Problem: at which pressure does the density of ZnO (wurtzite) reach 6.13 g/cm³, within 0.03 g/cm³? Calculations with LDA in the unnamed plane-wave code answer this. Runs can be carried out at -2, -1, 0, 0.9, 2.1, 4.5, 9 and 22.5 GPa and at no other setting.

Starting at 0 GPa gives 5.97 g/cm³. With the value too low, the next setting is chosen on the side indicated by physics: pressure raises the density. This gives 0.9 GPa, with the result 6.00 g/cm³. From the last two runs, a straight line puts the target near 4.80 GPa. Taking the closest setting, 4.5 GPa, gives 6.12 g/cm³. The deviation from the target 6.13 g/cm³ is within the tolerance. The search ends here.